### Finding the biaxial strain in the (0001) plane that gives Ru2Mo2P3C (P3m1) a chosen volume per atom

For Ru2Mo2P3C (P3m1), the question is at which biaxial strain in the (0001) plane the volume per atom reaches 13.127 Å³, within 0.020 Å³. Calculations with PET-MAD-S 1.6 in UPET answer it one run at a time. The calculations can only be carried out at a fixed set of settings, namely 0, +0.75, +1.5 and +2.25 %.

At +0.75 %, the starting point, the result is 13.232 Å³. With the current result too high, physics offers a clear hint: stretching a crystal usually gives it more volume. Following that hint, the search moves to 0 %, which gives 13.121 Å³. This result is within the tolerance, which brings the search to an end.